For WSeS (P-6m2), the biaxial strain in the (0001) plane giving a mean nearest-neighbour distance of 2.4689 Å (within 0.0008 Å) is determined by SevenNet-0+D3(BJ) calculations in SevenNet 0.13.0. Runs can be made at -3, -2, -1 and 0 % and at no other settings.

At 0 %, the first run yields 2.4750 Å.

Because stretching a crystal usually moves its atoms apart, a value that is too high points to the next setting, -1 %. It gives 2.4690 Å.

The target of 2.4689 Å is reached at -1 %, with 2.4690 Å, after two runs.